You vary the pressure for SrLa2SnO6 (P2_1/c) until its lattice parameter b comes to 5.631 Å within 0.003 Å. The calculations run in SevenNet 0.13.0 with SevenNet-0. You can run the calculation only at 0, 1.5, 3 and 6 GPa.

The search begins at 0 GPa, which gives 5.660 Å. So far the result is too high. We know that pressure usually shortens the lattice parameters. This tells us which side to search, and the next run uses 1.5 GPa, which gives 5.646 Å. A straight line through the two latest points meets the target at roughly 3.1 GPa. At 3 GPa, the nearest setting, the result is 5.631 Å. With this result the search is complete.